### Screening of crystals of space group P3m1 that contain nitrogen for density

Which of 15 crystals of space group P3m1 that contain nitrogen has a density of 6.8 g/cm³, within 0.3 g/cm³? To answer this, the density is calculated for one candidate at a time with r2SCAN in the unnamed code.

Known values of the mean atomic mass for all candidates appear in the table below.

\begin{tabular}{lr}
\hline
candidate & mean atomic mass (u) \\
\hline
NbGaN2 & 48 \\
YAlN2 & 36 \\
YAlInN3 & 45 \\
MgTiN2 & 25 \\
ZrTiWN3 & 61 \\
Sc2GaInN4 & 41 \\
Al2PN & 25 \\
ScAlB2N4 & 19 \\
GaIn3N4 & 59 \\
Al2GaInN4 & 37 \\
CaTiN2 & 29 \\
Ta3VN2 & 104 \\
WMo7N8 & 60 \\
Ga2AsN & 57 \\
ZrCdN2 & 58 \\
\hline
\end{tabular}

Among crystals of space group P3m1 that contain nitrogen, a higher mean atomic mass has mostly gone with a higher density in earlier results. The choice of candidate follows this.

First in line is Al2GaInN4. Its calculated density is 5.1 g/cm³. Too low a result leads to NbGaN2, a candidate with a higher mean atomic mass (48 u). The calculation gives 6.3 g/cm³. The last two results, on a straight line, point to a mean atomic mass near 53 u. Among the candidates not yet calculated, Ga2AsN (57 u) lies nearest and gives 5.7 g/cm³. Against expectation from the mean atomic mass, the value for Ga2AsN lies further from the target. Other factors evidently play a part, and the search continues. Because the last result is too low, ZrTiWN3 is chosen next for its higher mean atomic mass, 61 u. It yields 9.6 g/cm³. Since the result exceeds the target, the next candidate is ZrCdN2, with a lower mean atomic mass of 58 u. Its result is 6.9 g/cm³. That crystal meets the target of 6.8 g/cm³, and the search stops here.